At which biaxial strain in the (001) plane does the volume per atom of HfSiO4 (Cmmm) come to 10.07 Å³, within 0.02 Å³? The following runs with PBE in VASP settle this. Calculations are available only at the following settings: -3, -2, -1 and 0 %.

A first run at 0 % yields 10.35 Å³. The current value is too high. Since stretching a crystal usually gives it more volume, the next setting has to lie on the side that corrects this, which is -1 %. It gives 10.22 Å³.

Drawing a straight line through the last two results, we expect the target near -2.2 %. We run the closest available setting, -2 %, and get 10.08 Å³. Since this is close enough to 10.07 Å³, within the tolerance, no further runs are needed. The search took three runs in total.